For Li2TaNbO6 (R3), the biaxial strain in the (0001) plane giving a minimum direct gap of 3.504 eV (within 0.005 eV) is determined by a series of PBE runs in SIESTA. No settings other than -2, -1, 0, +1 and +2 % were considered in the runs.

At 0 %, the first run yields 3.479 eV. Too low a value is obtained, so a second run is made at -2 % to establish the direction. The result is 3.520 eV. A straight line through the last two runs reaches the target at about -1.2 %. The nearest available setting, -1 %, gives 3.503 eV. The target is thus met within the tolerance after three runs.